Which value of the pressure gives Ti2HgN2 (P4mm) the wanted density

Using PBEsol in Quantum ESPRESSO 7.5, we searched for the pressure at which Ti2HgN2 (P4mm) has a density of 7.624 g/cm³, within 0.040 g/cm³. Only 0, 5, 10 and 15 GPa are available as settings for the runs.

A first calculation at 0 GPa yields 6.757 g/cm³. It is known that pressure raises the density. The result so far was too low, so the next setting was 10 GPa. This gave 7.391 g/cm³. A straight line through the last two runs reaches the target at about 13.7 GPa. The nearest available setting is 15 GPa, which gives 7.638 g/cm³. The target was 7.624 g/cm³, and this result is within the tolerance. The search ended after three runs.

The table below lists all runs in the order in which they were made.

| pressure (GPa) | density (g/cm³) |
|---|---|
| 0 | 6.757 |
| 10 | 7.391 |
| 15 | 7.638 |